Tuning the band gap of CdO (zinc blende) through the share of Cd replaced by Mg

The aim is to find the share of Cd replaced by Mg at which the band gap of CdO (zinc blende) reaches 2.0 eV within 0.2 eV. Each run uses LDA in CP2K 2026.2. Structure relaxation had been done separately with PBEsol. Only the settings 0, 25, 50, 75 and 100 % are available for calculation.

Starting at 25 %, the result is 0.3 eV. Too low a value results. A second run at 0 % is made to find the direction and gives 0.0 eV. The direction was wrong. The run at 75 % on the other side gives 1.9 eV. The target is met within the tolerance. The search ends with this run.